At which share of In replaced by Al does the density of Ga2In6Te3Se5 (Pm) reach 5.0 g/cm³, within 0.1 g/cm³? To answer this, calculations with r2SCAN+D3(BJ) in VASP are run at several settings. The settings available for the runs are limited to 0, 16.7, 66.7, 83.3 and 100 %.

We begin at 100 %, where the calculation yields 4.1 g/cm³. The first run already used a setting at one end of the available range, and its value came out too low. Only settings on one side of it are therefore left to try, so the search moves on to 66.7 %, which gives 4.6 g/cm³. Drawing a straight line through the two latest results, we expect the target near 40 %. We therefore run at 16.7 %, the closest setting available, and obtain 5.2 g/cm³. Between the neighbouring settings 16.7 % and 66.7 % the result passes the target of 5.0 g/cm³, but neither of them lands within the tolerance. The search therefore stops here, with 16.7 % as the closest setting at 5.2 g/cm³. Drawing a straight line between the two results, one would expect to hit the target at about 33 %.